# Setting the volume per atom of PbTiO3 (R3m) by strain along [0001] under uniaxial stress

Which strain along [0001] under uniaxial stress gives PbTiO3 (R3m) a volume per atom of 13.08 Å³? A deviation of up to 0.02 Å³ is accepted. The volume per atom is calculated with MACE-MPA-0 in MACE. Calculations can be done for -2, -1, 0, +1 and +2 % and for no other setting.

Start at -2 %. This gives 12.83 Å³. The result is too low, and stretching a crystal usually gives it more volume. So 0 % is the next setting. It yields 13.02 Å³. A straight line through the last two results points to +0.6 %. The nearest setting we can use is +1 %. It gives 13.12 Å³. No available setting works. The results for 0 % and +1 % straddle the target of 13.08 Å³, yet neither is within the tolerance. We report +1 %, which gives 13.12 Å³. A linear estimate places the target at about +0.6 %.

All runs described above appear below, in order.

| strain (%) | volume per atom (Å³) |
|---|---|
| -2 | 12.83 |
| 0 | 13.02 |
| 1 | 13.12 |